Which of the crystals of space group R-3m has the wanted volume per atom

Using SevenNet-0 in SevenNet, we calculate the volume per atom of 10 crystals of space group R-3m one at a time until one lies within 0.200 Å³ of 14.769 Å³. The mean atomic mass of every candidate is already known and is listed below.

<table>
<tr><th>candidate</th><th>mean atomic mass (u)</th></tr>
<tr><td>LaOF</td><td>58</td></tr>
<tr><td>Co2Ni2RuSi10</td><td>41</td></tr>
<tr><td>RePbF6</td><td>63</td></tr>
<tr><td>Si3Ge3N8</td><td>30</td></tr>
<tr><td>K2ZnS2O6</td><td>28</td></tr>
<tr><td>CuMo</td><td>80</td></tr>
<tr><td>TiMoC2</td><td>42</td></tr>
<tr><td>ScAlN2</td><td>25</td></tr>
<tr><td>YScTe2</td><td>97</td></tr>
<tr><td>Ni3Ir</td><td>92</td></tr>
</table>

Within crystals of space group R-3m, earlier results show that the volume per atom is mostly larger when the mean atomic mass is higher. Candidates are chosen with this in mind. For YScTe2, the first candidate, the calculation gives 27.501 Å³. The result exceeds the target. We pick a crystal with a lower mean atomic mass, Si3Ge3N8 at 30 u, and obtain 9.334 Å³. We need a higher value and therefore a higher mean atomic mass. The next candidate, RePbF6 (63 u), yields 14.644 Å³. This crystal is the one that was looked for, and the search ends.